Let us ask at what biaxial strain in the (001) plane the mean nearest-neighbour distance of Sn3Se2S4 (Cm) equals 2.599 Å, allowing a tolerance of 0.001 Å. The answer comes from calculations with PBE+D3(BJ), made in VASP 6.6.1. We are restricted to the settings -2.25, -1.5, -0.75 and 0 %, since these are the only ones for which calculations can be run.

The first run, at 0 %, gives 2.614 Å.
The value so far is too high. Since stretching a crystal usually moves its atoms apart, the next setting lies on the side that corrects this, and it is -1.5 %. It gives 2.600 Å.
That is within the tolerance, and the search stops here.